## Finding, among films that contain sulfur, a crystal that meets a required ionisation energy

This section follows a search among 15 films that contain sulfur for an ionisation energy of 5.570 eV, within 0.070 eV, in which the candidates are calculated one at a time with PBE in VASP 6.6.1. All structures had first been relaxed with PBEsol, and the present calculations were carried out on these relaxed structures.

The band gap of each candidate is already known from earlier calculations and is listed in the following table.

```
candidate          crystal structure                     film  band gap (eV)
Ba3Ca2S5(110)                      –  11 Å, Ca at the surface            1.4
NaBiS2(11-20)                   R-3m                    4.0 Å            2.3
TlBiS2(11-20)                   R-3m                    4.1 Å            1.9
HfSO(001)                      P2_13                    8.4 Å            2.2
PbS(001)                   rock salt                   11.8 Å            1.2
Cd3TeSeS(11-20)                 P3m1                    4.3 Å            2.0
Sc2CS(11-20)                    P3m1                    5.6 Å            1.0
Mg2Zn2CdS5(11-20)                R3m                    3.9 Å            2.6
Ge2SnS3(11-20)                  P3m1                    7.7 Å            0.9
Ba3Pb2S5(110)                      –  11 Å, Pb at the surface            0.6
GaCuSeS(11-20)                  P3m1                    7.7 Å            0.7
AgGaS2(110)                    I-42d                    4.0 Å            2.5
GaInS3(010)                       Cc                   13.3 Å            1.6
CdHg2S3(11-20)                  P3m1                    6.2 Å            1.2
Sn3Se2S(10-10)                 P-3m1                   14.4 Å            0.2
```

For films that contain sulfur, earlier results suggest a simple guide: a larger band gap usually comes with a higher ionisation energy. The choice of candidates follows this rule.

We begin with Mg2Zn2CdS5(11-20), for which the calculation gives 6.112 eV.

The value is above the target, and the next candidate is therefore Cd3TeSeS(11-20), whose band gap of 2.0 eV is smaller. Its result is 5.620 eV.

This is the crystal that was sought, and the search ends here.